# The biaxial strain in its plane at which WMo2S6 (single layer) attains a prescribed band gap

At which biaxial strain in its plane does WMo2S6 (single layer) reach a band gap of 2.340 eV, within 0.020 eV? This is answered with HSE06@PBE calculations in GPAW. Structure relaxation had been done separately with PBEsol. Only the settings 0, +0.8, +1.6 and +2.4 % are available for calculation.

At +1.6 %, the first run yields 2.143 eV. Too low a value results. A second run at +2.4 % is made to find the direction and gives 1.938 eV. A linear estimate gives about +0.83 %. The nearest setting that can be used is +0.8 %. It gives 2.327 eV. This is within the tolerance. The search is complete.

All runs described above are collected in the following table in chronological order.

| strain (%) | band gap (eV) |
|---|---|
| 1.6 | 2.143 |
| 2.4 | 1.938 |
| 0.8 | 2.327 |